For Ga2TeSe (P-6m2), we vary the strain along [11-20] under uniaxial stress until the volume per atom matches 27.172 Å³ to within 0.020 Å³, calculated with PBE+D3(BJ) in VASP 6.6.1. Only the settings -2.4, -1.6, -0.8 and 0 % are admissible for the calculations.

We start at 0 % and obtain 27.223 Å³.

-1.6 % is chosen next because the value is too high and stretching a crystal usually gives it more volume. This run gives 26.979 Å³.

The target lies between the results at -1.6 % and 0 %, so -0.8 % is next. It gives 27.102 Å³.

Between the neighbouring settings -0.8 % and 0 %, the results enclose the target of 27.172 Å³ without either falling inside the tolerance. The best available value is 27.223 Å³, obtained with 0 %. Interpolating linearly, the target would be reached at about -0.34 %.

The table below summarizes every run in chronological order.

| strain (%) | volume per atom (Å³) |
|---|---|
| 0 | 27.223 |
| -1.6 | 26.979 |
| -0.8 | 27.102 |